### Finding the share of Se replaced by S that gives PbSe (rock salt) the mean nearest-neighbour distance we want

The question here is simple: which share of Se replaced by S gives PbSe (rock salt) a mean nearest-neighbour distance of 3.06 Å, to within 0.01 Å? We answer it step by step with rVV10+SOC calculations in the unnamed plane-wave code. Each calculation has to use one of the settings listed here: 0, 25, 50, 75 and 100 %.

We begin at 25 %, which gives 3.09 Å.
We are above the target, and we cannot tell from one result which way to go. A run at 0 % gives 3.11 Å.
We moved in the wrong direction. Going to the other side, at 75 %, gives 3.04 Å.
The last two runs define a straight line, which crosses the target near 54 %. The closest setting on offer is 50 %. It gives 3.06 Å.
This is within the tolerance, so the search ends here.

To sum up, the following table gathers the runs described so far, listed in the order in which they were done.

| share replaced (%) | mean nearest-neighbour distance (Å) |
|---|---|
| 25 | 3.09 |
| 0 | 3.11 |
| 75 | 3.04 |
| 50 | 3.06 |